Matching a required substitution energy within selenium-doped crystals

Which of 14 selenium-doped crystals has a substitution energy of 2.818 eV, within 0.400 eV? We calculate the substitution energy one candidate at a time with HSE06 in the unnamed plane-wave code.

Previous calculations provide the following values of change in volume per atom for the candidates:

```
candidate    crystal structure                      defect  change in volume (%)
AgInTe2                  I-42d  Se-doped, cell of 32 atoms                 -1.15
GaTe                 rock salt  Se-doped, cell of 32 atoms                 -1.13
Zn2PN3                  Cmc2_1  Se-doped, cell of 36 atoms                  4.70
CN                        Pnnm  Se-doped, cell of 64 atoms                  3.37
Sr3Ti2O7                I4/mmm  Se-doped, cell of 48 atoms                  3.97
Ba2IrO4                 I4/mmm  Se-doped, cell of 35 atoms                  4.32
GaIn4SbP4                  R3m  Se-doped, cell of 30 atoms                  1.90
Ga2S3                     P6_1  Se-doped, cell of 30 atoms                  0.72
NbTe2                     C2/m  Se-doped, cell of 27 atoms                 -0.58
Ag2HgGeTe3S                 Cm  Se-doped, cell of 32 atoms                  0.49
La3SnO3                   C2/m  Se-doped, cell of 28 atoms                  3.66
AlCuO2                P6_3/mmc  Se-doped, cell of 32 atoms                  5.24
Si2N2O                  Cmc2_1  Se-doped, cell of 60 atoms                  1.09
Ti2N                  I4_1/amd  Se-doped, cell of 30 atoms                  5.09
```

Guided by earlier results for selenium-doped crystals, in which the substitution energy is mostly higher where the change in volume per atom is larger, the search proceeds accordingly. For Se-doped AlCuO2, the first candidate, the substitution energy comes out as 11.019 eV. The result exceeds the target. We turn to Se-doped Ag2HgGeTe3S, whose change in volume per atom is smaller at 0.49 %, and obtain -0.016 eV. A straight line through the last two results puts the target at a change in volume per atom of about 1.71 %. Of the remaining candidates, Se-doped GaIn4SbP4 comes nearest (1.90 %) and gives 0.305 eV. Since the value lies below the target, we choose Se-doped La3SnO3, a crystal with a larger change in volume per atom (3.66 %). It returns 2.902 eV. With the target of 2.818 eV met, this crystal is the one sought, found after four runs.